The question in this section is which of 10 titanium vacancies has a defect formation energy of 14.6 eV, to within 0.5 eV. The defect formation energy was calculated one candidate at a time with PBEsol in VASP. The outward shift of the neighbours of each candidate is already known from earlier calculations and is listed in the table below.

```
candidate,crystal structure,defect,mean outward shift of neighbours (Å)
ZrHfTi2Si8,Pm,"Ti vacancy (site 2 of 2), cell of 23 atoms",-0.08
Ti3CN2,P-3m1,"Ti vacancy (next to 6 N), cell of 23 atoms",0.07
Ti2CN,Pmmn,"Ti vacancy (next to 2 C and 4 N), cell of 31 atoms",0.07
HfTiSi3Ge,Cm,"Ti vacancy (site 2 of 2), cell of 23 atoms",-0.08
MgTiO3,R-3,"Ti vacancy, cell of 39 atoms",0.24
TiAl2Mo3C2,P3m1,"Ti vacancy, cell of 31 atoms",-0.03
HfTi2N3,I4/mmm,"Ti vacancy, cell of 29 atoms",0.08
TiPdSi2,Pmn2_1,"Ti vacancy, cell of 31 atoms",-0.07
Ba2SrTi3O9,Amm2,"Ti vacancy (site 1 of 3), cell of 29 atoms",0.15
Mg2TiSiO6,R3,"Ti vacancy, cell of 39 atoms",0.18
```

Earlier results for titanium vacancies show that those with a larger outward shift of the neighbours mostly have a higher defect formation energy, and this was used to guide the choice of candidates.

For the first candidate, the Ti vacancy in HfTiSi3Ge, the defect formation energy is 2.9 eV. The result falls short of the target, so the Ti vacancy in Ba2SrTi3O9 was chosen for its larger outward shift of the neighbours (0.15 Å). It gives 14.9 eV. This is within the tolerance, so this crystal is the one that was being looked for.